Ir3WO8 (R-3): biaxial strain in the (0001) plane required for a target density

Question: at which biaxial strain in the (0001) plane does the density of Ir3WO8 (R-3) reach 12.638 g/cm³, within 0.020 g/cm³? Answered by calculations with PET-OMAD-S in UPET. Settings that can be run are limited to -1.2, 0, +1.2 and +2.4 %.

The first calculation, at +2.4 %, yields 12.441 g/cm³. Current value: too low. Since stretching a crystal usually lowers its density, the next setting is 0 %. Result: 12.634 g/cm³. The target was 12.638 g/cm³, and this result is within tolerance. Done.